Finding the biaxial strain in the (001) plane at which BaZrO3 (cubic perovskite) reaches a target maximum zone-centre phonon frequency without LO shift

Goal: find the biaxial strain in the (001) plane that gives BaZrO3 (cubic perovskite) a maximum zone-centre phonon frequency without LO shift of 856.83 cm⁻¹, to within 5.00 cm⁻¹. Method: rigid-ion Morse in LAMMPS 22 Jul 2025. The available settings are 0, +1.5, +3 and +4.5 %. No other values can be run.

First run: 0 %. Result: 814.65 cm⁻¹. As the first run was made at an end of the range and fell short, there is just one direction left to explore. Trying +3 % gives 866.76 cm⁻¹. The runs at 0 % and +3 % lie on opposite sides of the target. A setting between them, +1.5 %, gives 841.18 cm⁻¹. The neighbours +1.5 % and +3 % enclose the target of 856.83 cm⁻¹. Still, neither result is within the tolerance. The best available setting is +3 %, with 866.76 cm⁻¹. A linear estimate places the target at roughly +2.4 %.